Using VASP with PBE, candidates from 11 films that contain tungsten are calculated one by one until the surface energy matches 2.067 J/m² within 0.080 J/m². Before starting, look at the mean nearest-neighbour distance of the candidates, which earlier calculations provide:

```
candidate      crystal structure    film  mean nearest-neighbour distance (Å)
HfWO4(001)                  P2_1  15.6 Å                               2.0378
NbW2Si6(100)                C2/m   4.0 Å                               2.4372
W4Mo(010)                   Fmmm   4.5 Å                               2.5970
Hf3WO8(100)                 Cmmm   3.4 Å                               1.9942
W3Mo2(010)                  Fmmm   9.0 Å                               2.6881
W2MoSi6(100)                Fmmm   6.8 Å                               2.5507
WB(110)                 I4_1/amd   5.6 Å                               2.0745
TiW2(100)                   Fmmm   4.8 Å                               2.5780
NiWO4(001)                  P2/c   9.9 Å                               1.8649
WSiN2(11-20)                P3m1   5.8 Å                               1.8367
La2WO6(11-20)                R-3   6.4 Å                               2.0036
```

For films that contain tungsten, the mean nearest-neighbour distance and the surface energy mostly rise together in earlier results, with a larger mean nearest-neighbour distance going with a higher surface energy. The choice below follows this.

As a first candidate, TiW2(100) gives 3.022 J/m².

Since the result is too high, we pick a crystal with a smaller mean nearest-neighbour distance, namely WB(110) (2.0745 Å), and get 2.559 J/m².

That is too high, so the next candidate should have a smaller mean nearest-neighbour distance: NiWO4(001), with 1.8649 Å. It gives 1.091 J/m².

The last two results, joined by a straight line, point to a mean nearest-neighbour distance of about 2.0043 Å. Of those left, La2WO6(11-20) with 2.0036 Å is nearest. It yields 0.582 J/m².

Moving to La2WO6(11-20) took the value away from the target. Since mean nearest-neighbour distance does not tell the whole story, the search continues. Since the result is too low, we pick a crystal with a larger mean nearest-neighbour distance, namely HfWO4(001) (2.0378 Å), and get 2.027 J/m².

The search among the candidates therefore ends with this crystal, whose result lies within the tolerance.